To find the share of Re replaced by Ru at which Re (hcp) has a density of 17.640 g/cm³ (within 0.800 g/cm³), I ran PBE calculations in VASP. We can run the calculations at 0, 16.7, 66.7, 83.3 and 100 % and at no other setting.

The first run is at 83.3 % and gives 13.738 g/cm³. This falls short of the target. A second run at 100 % is needed to see which way to move, and it gives 12.202 g/cm³. The straight line through the two most recent points crosses the target at about 41 %. Running at 16.7 %, the nearest option, gives 19.398 g/cm³. The results at 16.7 % and 83.3 % fall on either side of the target, so 66.7 % was chosen between them. It gives 15.227 g/cm³. Neither 16.7 % nor 66.7 % gets within the tolerance of the target value 17.640 g/cm³, although the target lies between their results and no setting lies between them. 16.7 % is nearer, at 19.398 g/cm³. Linear interpolation between the two gives about 38 %.